# Pressure and the density of ZrAl2PbO6 (P4/mmm)

At which pressure does the density of ZrAl2PbO6 (P4/mmm) come to 7.41 g/cm³, within a tolerance of 0.03 g/cm³? This is established through calculations with PET-OMAD-S using UPET 0.3.1. The set of permitted settings comprises 0, 4, 8, 12 and 16 GPa and nothing beyond these.

The search begins at 8 GPa, where the result is 7.62 g/cm³.

The result so far is too high. The relation that pressure raises the density determines the side on which the search continues, and the calculation at 4 GPa yields 7.49 g/cm³.

Drawing a straight line through the two most recent runs gives an estimate of about 1.5 GPa. Of the available settings, 0 GPa lies nearest, and the run there gives 7.35 g/cm³.

Although the results for the adjacent settings 0 GPa and 4 GPa enclose the target of 7.41 g/cm³, both lie outside the tolerance. Of the two, 0 GPa gives the closer value, 7.35 g/cm³. On a linear interpolation the target would be reached at about 1.7 GPa.

The following table summarizes all runs in the order in which they were performed.

| pressure (GPa) | density (g/cm³) |
|---|---|
| 8 | 7.62 |
| 4 | 7.49 |
| 0 | 7.35 |